Search over pressure for a chosen maximum zone-centre phonon frequency without LO shift of TiB2 (P6/mmm)

At which pressure does the maximum zone-centre phonon frequency without LO shift of TiB2 (P6/mmm) come to 934.16 cm⁻¹, within 2.00 cm⁻¹? This was answered with PBEsol calculations in VASP. Runs were possible only at 0, 2.5, 5 and 7.5 GPa.

Run 1 was made at 0 GPa and gave 903.34 cm⁻¹. An initial value below the target, obtained at the limit of the range, left settings on only one side to try. Next was 5 GPa: 924.04 cm⁻¹. A linear estimate from the last two runs put the target near 7.4 GPa. The run at 7.5 GPa, the closest setting available, gave 933.93 cm⁻¹. The tolerance was met at this point, and the search for 934.16 cm⁻¹ was complete.

For reference, each run is listed below in order of execution.

```
pressure (GPa)  max. phonon at Γ, no LO shift (cm⁻¹)
0                                             903.34
5                                             924.04
7.5                                           933.93
```